Among 14 crystals that contain silicon, we want one whose formation energy comes to -1.9040 eV/atom, within 0.0700 eV/atom. The calculations use optPBE-vdW in VASP, one candidate at a time.

Here is the volume per atom for each candidate, as found in earlier calculations:

| candidate | volume per atom (Å³) |
|---|---|
| SiPbO3 (cubic perovskite) | 10.6 |
| ZnCuAgSiSe4 (I-4) | 23.8 |
| Si2Te3S (Cm) | 34.7 |
| CaCoNiSi2 (I-4m2) | 15.4 |
| Ru2SiGe (P3m1) | 13.5 |
| Zn2SiSnAs4 (I-4) | 24.6 |
| SiS2 (Ibam) | 25.5 |
| TiPdSiGe (Pmn2_1) | 15.7 |
| Cu4SiGeTe6 (Cm) | 27.8 |
| SiSbTe3 (R-3) | 34.1 |
| Pd6SiGe2 (P-62m) | 15.3 |
| SrSiO3 (cubic perovskite) | 10.1 |
| CuAgHgSiSe4 (I-4) | 25.4 |
| Ru2SiGe (P-3m1) | 13.5 |

We can use a trend seen in earlier results for crystals that contain silicon. Those with a larger volume per atom mostly have a higher formation energy, which tells us where to look.

1. The first candidate is Ru2SiGe (P-3m1), which gives -0.3195 eV/atom.
2. That is too high, so next we try a crystal with a smaller volume per atom: SrSiO3, whose volume per atom is 10.1 Å³. It gives -2.9315 eV/atom.
3. With a straight line through the last two results, the target should be at a volume per atom of about 11.4 Å³. Nearest to that among the rest is SiPbO3, at 10.6 Å³, which gives -1.9515 eV/atom.

This crystal matches the target of -1.9040 eV/atom, so we are done after three runs.